### Locating the biaxial strain in the (001) plane at which Sc2Al3InN6 (Amm2) attains a given mean nearest-neighbour distance

For Sc2Al3InN6 (Amm2), the biaxial strain in the (001) plane is sought at which the mean nearest-neighbour distance equals 2.075 Å to within 0.002 Å. The calculations employ PBE and were run in GPAW. Runs are possible at -2, -1, 0, +1 and +2 % and at no other settings.

The initial run was made at 0 % and produced 2.063 Å. This value is too low, and a single run does not show in which direction to proceed. A second run was therefore made at -2 %, giving 2.074 Å. The result is within the tolerance, so no further runs are required.